Target change in volume per atom within a group of indium-doped crystals

This entry searches 11 indium-doped crystals for one with a change in volume per atom of 1.2 %, within 0.1 %. Candidates are calculated one by one with LDA in Quantum ESPRESSO.

Distance to the site's neighbours for each candidate, from earlier calculations:

```
candidate  crystal structure                      defect  mean distance to neighbours (Å)
Ga5As4P                  I-4  In-doped, cell of 30 atoms                           2.5669
CdS                rock salt  In-doped, cell of 32 atoms                           2.6443
Ca2Au2Pb              P4/mbm  In-doped, cell of 30 atoms                           3.3819
AlCuPt2               P4/mmm  In-doped, cell of 32 atoms                           2.7270
Nb3Ga3N8                 P-6  In-doped, cell of 28 atoms                           2.0904
MgCdTe2               P4/mmm  In-doped, cell of 32 atoms                           2.9509
SnSiO4                  Cmmm  In-doped, cell of 24 atoms                           2.0795
MgGa2O4               spinel  In-doped, cell of 28 atoms                           2.0718
CdO                rock salt  In-doped, cell of 32 atoms                           2.2040
AlNi               CsCl type  In-doped, cell of 32 atoms                           2.5459
CdHg2Te3                C222  In-doped, cell of 24 atoms                           2.8270
```

For indium-doped crystals, earlier results indicate that the change in volume per atom is mostly smaller where the distance to the site's neighbours is larger. The search uses this to decide which candidate to try.

1. The first candidate is In-doped Nb3Ga3N8. Its change in volume per atom is 2.1 %.
2. This is too high. The next candidate is In-doped AlNi, whose distance to the site's neighbours is larger, at 2.5459 Å. It gives 1.7 %.
3. The result is above the target. In-doped AlCuPt2 has a larger distance to the site's neighbours (2.7270 Å) and is tried next. It gives 1.5 %.
4. A straight line through the last two points meets the target near a distance to the site's neighbours of 2.9986 Å. Among those left, In-doped MgCdTe2 is nearest with 2.9509 Å. Its result is 0.5 %.
5. By a straight line through the two latest results, the target lies near a distance to the site's neighbours of 2.7942 Å. In-doped CdHg2Te3 is closest among the rest, at 2.8270 Å, and gives 1.1 %.

This is the one that was looked for, with the target of 1.2 % met.